In this section I look for the biaxial strain in the (0001) plane that brings the volume per atom of AlInP2 (R3m) to 21.825 Å³, within 0.060 Å³, with calculations done in UPET at the PET-MAD-S 1.6 level. Only the settings -3.6, -2.4, -1.2 and 0 % were available for the runs.

A first run was made at 0 % and gave 23.029 Å³.
Physics gives a clear hint here: stretching a crystal usually gives it more volume. With the value too high, the next setting to try was -2.4 %, and it produced 22.235 Å³.
According to a straight line through the last two points, the target lies at about -3.6 %. The nearest setting that can be used is -3.6 %, which gives 21.839 Å³.
As this falls within the allowed deviation from 21.825 Å³, the search stopped here, having taken three runs in total.